Among 9 crystals of space group P-3m1, one with a Debye temperature of 474.9 K (tolerance 10.0 K) is sought. Each candidate is calculated in turn with PET-OMAD-S in UPET. The table lists the volume per atom of every candidate, as known from earlier calculations.

| candidate | volume per atom (Å³) |
|---|---|
| Sc3Ag2Ir | 18.009 |
| Lu2ScIn9 | 22.828 |
| Mg3P2 | 19.223 |
| AgPt | 15.656 |
| Ca2MgS3 | 20.585 |
| YIn2N3 | 13.122 |
| BaMg2As2 | 26.501 |
| CuPdSb2 | 19.537 |
| Ta2VC3 | 10.226 |

The choice is guided by earlier results for crystals of space group P-3m1: a larger volume per atom mostly means a lower Debye temperature. The first candidate is BaMg2As2, with a Debye temperature of 306.9 K. The result is too low. Ca2MgS3, with the smaller volume per atom of 20.585 Å³, follows and gives 468.0 K. So this crystal is the one sought.